We search 12 crystals of space group P3m1 for a bulk modulus of 137.43 GPa, within 10.00 GPa. Candidates are calculated one by one with PET-OMat-S in UPET 0.3.1. Earlier calculations give the mean nearest-neighbour distance of each candidate:

| candidate | mean nearest-neighbour distance (Å) |
|---|---|
| Ga2InAsP2 | 2.423 |
| WMoC | 2.121 |
| Al3CuIr | 2.490 |
| Mg3Zn3SeS5 | 2.396 |
| ZrNb4CrN6 | 2.177 |
| Ge11Pb5 | 2.630 |
| Hg8Te3Se4S | 2.732 |
| Zr3HfMn8 | 2.584 |
| MnPdBiSb | 2.748 |
| ZnHgS2 | 2.418 |
| Hf3W3CN5 | 2.192 |
| TaW2CN2 | 2.190 |

Earlier results for crystals of space group P3m1 link the two properties: a larger mean nearest-neighbour distance usually means a lower bulk modulus. We use this to choose.

Starting with Hg8Te3Se4S, we obtain 38.29 GPa. Since the value is too low, the next candidate has a smaller mean nearest-neighbour distance. That is Zr3HfMn8, with 2.584 Å. Its result is 143.08 GPa. So Zr3HfMn8 is the answer, with 143.08 GPa. In total, two runs were needed.